Which strain along [001] under uniaxial stress brings the Fermi velocity of ZrN (rock salt) to 10.07 ×10⁵ m/s? We accept results within 0.02 ×10⁵ m/s. Each run is done with SIESTA 5.4.2 at the PW91 level. Runs can be done at 0, +1, +2 and +3 % and nowhere else. Any answer has to come from one of these settings.

The search begins at 0 %, with a result of 10.23 ×10⁵ m/s. Run one sat at the edge of the available settings. The value it gave was too high. So the search can only move one way from here. Next up is +2 %, which gives 9.90 ×10⁵ m/s. A linear estimate from the last two points puts the target near +1.0 %. We run +1 %, the closest setting. It gives 10.07 ×10⁵ m/s. The result falls within the tolerance. The search is done, with three runs in total.

The runs above are summed up in the next table. Rows follow the order of the runs.

```
strain (%)  mean Fermi velocity (×10⁵ m/s)
0                                    10.23
2                                     9.90
1                                    10.07
```